At what strain along [100] under uniaxial stress does Na4SeSO8 (F222) reach a band gap of 3.91 eV, to within 0.01 eV? To find out, we run PBEsol calculations in CP2K at several settings. Structure relaxation was done in an earlier step, using r2SCAN. The settings available for a run are -3.6, -2.4, -1.2 and 0 %, and nothing in between.

To begin, we calculate at 0 %. The result is 3.81 eV. With the first run at the end of the range already too low, every remaining candidate lies on one side. The workflow picks -1.2 % and obtains 3.84 eV.

A linear estimate from the last two runs suggests -4.0 %. The nearest setting on offer is -3.6 %, and it gives 3.91 eV. This is within the tolerance of the target, so the search stops here.